Which biaxial strain in the (100) plane gives MgB2H8 (P4_2nm) a band gap of 5.282 eV, within 0.004 eV? Runs with LDA in CP2K 2026.2 are used to find it. The structures used here come from an earlier relaxation with r2SCAN. Runs are available only at -1, -0.5, 0, +0.5 and +1 %.

The first setting is 0 %. It gives 5.260 eV.
The value is below the target. The direction is not yet known. A second run at +0.5 % gives 5.280 eV.
This value lies close enough to the target of 5.282 eV. The search is complete.